The question is which pressure brings the density of CaZrO3 (cubic perovskite) to 4.310 g/cm³, within 0.007 g/cm³. Calculations with r2SCAN in VASP 6.6.1 answer it. The set of possible settings is limited to 0, 1.5, 3 and 6 GPa.

Run one is at 0 GPa. It gives 4.274 g/cm³. So far the result is too low. Since pressure raises the density, the next setting is 3 GPa. It gave 4.348 g/cm³.

A straight line through the last two results points to roughly 1.5 GPa. The next run uses 1.5 GPa, the nearest setting. It yields 4.312 g/cm³. This matches the target within the tolerance. The search ends here.